PBE calculations in VASP 6.6.1 are used to find the biaxial strain in the (0001) plane that gives Mg2PBr (P3m1) a density of 2.916 g/cm³. A result within 0.010 g/cm³ counts as a match. No setting other than -3.6, -2.4, -1.2 and 0 % is open for a run.

At 0 %, the first result is 2.831 g/cm³. So far the result is too low. Since stretching a crystal usually lowers its density, the search moves to −1.2 %. The value there is 2.884 g/cm³. By a straight line through the last two results, the target lies at about −1.9 %. −2.4 % is the nearest setting that can be used. It gives 2.939 g/cm³. Between −2.4 % and −1.2 % there is no further setting. The target of 2.916 g/cm³ lies between their two results. Each misses it by more than the tolerance. The closer is −2.4 %, giving 2.939 g/cm³. A linear estimate places the target near −1.9 %.